Suppose we want the change in volume per atom of BaMgC2O6 (R-3c) to be −9.1 %, within 0.5 %. At which pressure does this happen? We find out through calculations with PET-OMAD-S, run in UPET. Only 4, 8, 12 and 16 GPa are available as settings for the runs, and any answer must be chosen from among them.

To get started, we calculate at 12 GPa and obtain −12.5 %. So far the result is too low. With only one point we do not know which way the setting should move, so a second run at 16 GPa follows, giving −15.1 %.

A linear estimate from the last two runs points to roughly 6.8 GPa. The nearest setting we can use is 8 GPa, which gives −9.3 %. We have found the setting we were looking for: 8 GPa gives −9.3 %, which meets the target of −9.1 % after three runs.